Which pressure brings the band gap of TaAlGe2O6 (P4/mmm) to 2.335 eV, within 0.006 eV? HSE06@PBE calculations in GPAW 26.7.0 give the answer. Relaxation of the structures was done earlier with PBEsol, not with the method used here. Settings are limited to 0, 5, 10 and 20 GPa.

The first run, at 20 GPa, gives 2.285 eV. The opening run took the outermost setting and fell short of the target. This leaves a single direction open. Moving to 5 GPa gives 2.364 eV. From the last two runs, a straight line points to about 10.5 GPa. Running at the nearest setting, 10 GPa, gives 2.338 eV. That is close enough to the target of 2.335 eV, and the search stops after three runs.